## Finding the pressure that gives CdSnSbI (Pmmn) the wanted change in volume per atom

We looked for the pressure at which the change in volume per atom of CdSnSbI (Pmmn) comes to −1.9 %, give or take 0.2 %. All runs were done with LDA in CP2K. The available runs cover 0.5, 1, 1.5 and 2 GPa, and nothing in between or beyond.

Starting at 0.5 GPa, we get −1.4 %. An extreme setting was tried first. The value there is too high. Only one direction is left open. Setting 1.5 GPa is run next. It yields −3.7 %. Since the target falls between the values at 0.5 GPa and 1.5 GPa, we try 1 GPa, which lies between the two, and get −2.6 %. The search ends without a match. The target of −1.9 % falls between the results for 0.5 GPa and 1 GPa, two neighbouring settings, and neither comes close enough. The nearest is 0.5 GPa at −1.4 %, and a linear estimate puts the target at about 0.71 GPa.